Among 11 crystals that contain nitrogen, we look for one with a minimum direct gap of 2.811 eV within 0.100 eV, calculating the minimum direct gap with HSE06 in PySCF for one candidate at a time. We use crystal structures that were relaxed beforehand with PBEsol. The mean atomic mass of each candidate is already known and appears in the following table.

```
candidate     structure  mean atomic mass (u)
Al2InN3            P3m1                 35.13
Al2GaInN4         P-42m                 36.82
YAl2GaN4          P-42m                 33.58
CdGe2SnN4            Cm                 54.05
AlIn3N4            P3m1                 53.43
SnNF       half-Heusler                 50.57
GaAlN2           Pmc2_1                 31.18
ZrGePb2N4            Cm                 79.29
TiNF       half-Heusler                 26.96
AlGaIn2N4            Pm                 47.80
GaN         zinc blende                 41.87
```

The choice follows a trend from earlier results for crystals that contain nitrogen: where the mean atomic mass is higher, the minimum direct gap is mostly smaller.

We begin with Al2GaInN4, which gives 3.063 eV. The value exceeds the target, so we move to GaN, whose mean atomic mass of 41.87 u is higher. It gives 2.849 eV. The value lies within the tolerance, so this is the crystal in question and no further candidates need checking.